The minimum direct gap of 9 crystals of space group I-4 that contain tellurium is calculated one by one with LDA (GPAW 26.7.0) until one reaches 1.085 eV within 0.070 eV. Input structures: relaxed with PBEsol.

Mean atomic mass of each candidate, already known:

| candidate | mean atomic mass (u) |
|---|---|
| Zn5Te4Se | 92 |
| CaGaInTe4 | 105 |
| MgGaInTe4 | 103 |
| Mg5Te4Se | 71 |
| AlInCu2Te4 | 97 |
| MgAg2SiTe4 | 97 |
| BeTeO4 | 33 |
| GaInCdTe4 | 115 |
| Cd5Te4Se | 115 |

Previous results for crystals of space group I-4 that contain tellurium: higher mean atomic mass, mostly smaller minimum direct gap. Used to order the candidates.

Run 1, CaGaInTe4: minimum direct gap 0.752 eV. Below target, so lower mean atomic mass next: AlInCu2Te4, mean atomic mass 97 u, gives 0.434 eV. Away from the target with AlInCu2Te4, contrary to what mean atomic mass suggested. Continuing the search. To bring the result up, Mg5Te4Se is calculated next, with a lower mean atomic mass of 71 u. It gives 2.183 eV. From the last two results, linearly, target at mean atomic mass ≈ 87 u. Zn5Te4Se comes closest with 92 u and gives 1.061 eV. This crystal fits. No further candidates checked.